### Adjusting biaxial strain in the (0001) plane to set the band gap of MgBr2 (CdI2 type)

For MgBr2 (CdI2 type), the biaxial strain in the (0001) plane giving a band gap of 5.02 eV, within 0.01 eV, was sought. The runs used r2SCAN in Quantum ESPRESSO. All crystals were taken in structures that had already been relaxed with PBE+D3(BJ). Runs were available for -1, -0.5, 0, +0.5 and +1 %, and only for these.

The run at 0 % came first and yielded 5.09 eV. Too high so far. The direction could not be told from one run, so a run at +0.5 % was added, which gave 5.02 eV. This lay close enough to 5.02 eV, and the search was ended after two runs.